**Matching a desired effective hole mass within crystals that contain arsenic**

We search 13 crystals that contain arsenic for an effective hole mass of 0.32 mₑ within 0.03 mₑ. The effective hole mass of each candidate is calculated separately with r2SCAN in VASP. The structures were not relaxed with the method used here but with PBE.

For each candidate, the minimum direct gap has been calculated before. These values are summarised in the table that follows.

| candidate | structure | minimum direct gap (eV) |
|---|---|---|
| Al8As3P5 | Pm | 2.07 |
| Al3Ga2SbAs4 | R3m | 0.33 |
| Al3Sb2As | P3m1 | 0.74 |
| AlIn3As4 | P-43m | 0.47 |
| Al4SbAs3 | P-43m | 1.12 |
| Al3SbAs2 | I-4m2 | 1.54 |
| Li2Pt4BiAsO8 | P4mm | 1.22 |
| CeAg2As2 | P-3m1 | 0.53 |
| Al3B3AsP5 | Pmm2 | 0.92 |
| Al2GaSb2As | P3m1 | 0.45 |
| Cs2BiAsO4 | C2 | 2.70 |
| AlIn5As4P2 | Pm | 0.43 |
| Al6BAs6P | Imm2 | 1.22 |

We rely on a trend found in earlier results for crystals that contain arsenic. A larger minimum direct gap there mostly comes with a larger effective hole mass. This trend informs which candidate to try. The first calculation, for Li2Pt4BiAsO8, gives 0.59 mₑ. Since the value is too high, Al3B3AsP5 is taken next for its smaller minimum direct gap of 0.92 eV. The result is 0.31 mₑ. This value is within the tolerance. The search ends with this crystal, after two runs.